## Matching a target maximum gap near the Fermi level within a set of point defects in crystals that contain arsenic

To find a crystal with a maximum gap near the Fermi level of 2.1 eV (tolerance 0.1 eV) among 12 point defects in crystals that contain arsenic, we calculated candidates individually with r2SCAN in VASP.

Values of the distance to the site's neighbours from earlier calculations are available for all candidates and are collected in the table below.

| candidate | crystal structure | defect | mean distance to neighbours (Å) |
|---|---|---|---|
| Al4GaInAs6 | C222 | S-doped, cell of 24 atoms | 2.4647 |
| SbAsO4 | – | F-doped, sheet, cell of 24 atoms | 1.9119 |
| CdAs2 | I4_122 | Ga-doped, cell of 24 atoms | 2.6352 |
| SrCd2As2 | P-3m1 | In-doped, cell of 30 atoms | 2.7565 |
| Ga3AlAs4 | P3m1 | Bi-doped, cell of 32 atoms | 2.6276 |
| AlAs | wurtzite | 25% Ge | 2.4809 |
| Al4GaSb2As3 | Imm2 | Si-doped, cell of 30 atoms | 2.4990 |
| Al2Ga3As2P3 | Cm | Ge-doped, cell of 30 atoms | 2.4465 |
| GaAs | wurtzite | C-doped, cell of 36 atoms | 2.0405 |
| AlGa4As5 | I-4 | Pb-doped, cell of 40 atoms | 2.7324 |
| Al2In2As3P | Fmm2 | 25% Hg | 2.6193 |
| Al5SbAs2P2 | R3m | Zn-doped, cell of 30 atoms | 2.4371 |

Earlier results for point defects in crystals that contain arsenic show that those with a larger distance to the site's neighbours mostly have a smaller maximum gap near the Fermi level, and this trend guided the choice of candidates. For C-doped GaAs, the first candidate, the calculated maximum gap near the Fermi level is 0.8 eV. Being too low, the value calls for a smaller distance to the site's neighbours. For F-doped SbAsO4, with 1.9119 Å, the result is 2.1 eV. With this result within the tolerance, the crystal meets the target of 2.1 eV, and no further candidates were examined.